Of 12 crystals of three elements, one was sought with a longitudinal speed of sound of 6.4 km/s, within 0.1 km/s. The longitudinal speed of sound was calculated candidate by candidate, using SevenNet-l3i5 in SevenNet 0.13.0. Earlier calculations had given the volume per atom for every candidate. These values are listed below.

| candidate | structure | volume per atom (Å³) |
|---|---|---|
| YNiRh4 | Cmmm | 16.625 |
| Nb3Ga2W3 | R32 | 16.584 |
| Ti3VN4 | Pm-3m | 9.460 |
| Cu2PtIr | R3m | 13.847 |
| Bi2TeC | Cm | 24.959 |
| Ti3WO8 | C222 | 12.382 |
| Zn3CdO4 | Cm | 13.480 |
| Ga2CdO4 | Cc | 13.970 |
| Mg3ZnO4 | P4/mmm | 9.793 |
| Hf3VO8 | C2/m | 12.114 |
| Ga5AsP4 | Cm | 21.326 |
| HfMoN2 | C2/m | 11.159 |

Among crystals of three elements, a larger volume per atom had mostly gone with a lower longitudinal speed of sound in earlier results. The search was steered by this.

First candidate: YNiRh4. Its longitudinal speed of sound came out as 5.3 km/s. Below target, so the search went to Zn3CdO4, whose volume per atom of 13.480 Å³ is smaller. Result: 5.3 km/s. The last result was below the target. Next was Mg3ZnO4, chosen for its smaller volume per atom of 9.793 Å³, and it gave 7.9 km/s. A straight line through the last two results put the target at a volume per atom of about 11.920 Å³. Of those left, Hf3VO8 came nearest (12.114 Å³) and gave 6.3 km/s. Its result lay within the tolerance, so this was the crystal looked for. The search ended after four runs.